We want to find the pressure at which TaVO5 (Pm) has a band gap of 2.23 eV, allowing 0.03 eV either way. Each run is a calculation with G0W0@PBE in VASP. The geometry of each crystal comes from an earlier relaxation with PBE, a separate method. Runs are available at 0, 5, 10, 15 and 20 GPa and at no other settings.

We start at 0 GPa and get 1.86 eV.

The value from the first run, made at the end of the range, is too low. The remaining settings all lie on one side, so 10 GPa comes next. It yields 2.24 eV. This lies within the tolerance, so we are done.